The goal is a crystal with an effective electron mass of 0.51 mₑ, within 0.01 mₑ, from a pool of 9 crystals of space group I4/mmm that contain oxygen. Calculations with PBEsol, run in Quantum ESPRESSO, check the candidates one by one.

From earlier calculations, the band gap of each candidate is already known:

| candidate | band gap (eV) |
|---|---|
| Ca4P2O | 1.1 |
| Ca4Sb2O | 0.8 |
| RbCuO | 1.1 |
| Ca4As2O | 1.1 |
| K2SrSb2O7 | 0.5 |
| Sr5Se4O | 1.7 |
| KCuO | 1.3 |
| SrLi2Nb2O7 | 1.6 |
| Ba3Zr2O7 | 3.1 |

A pattern from earlier results for crystals of space group I4/mmm that contain oxygen helps here: those whose band gap is larger mostly have an effective electron mass that is larger.

1. The first candidate is Ca4As2O, with an effective electron mass of 0.26 mₑ.
2. The value is below the target, so the next choice is Sr5Se4O, with a larger band gap of 1.7 eV, and it gives 0.44 mₑ.
3. That is too low, so the next candidate should have a larger band gap: Ba3Zr2O7, at 3.1 eV. It gives 0.52 mₑ.

The value lies within the tolerance, which makes this crystal the answer to the search.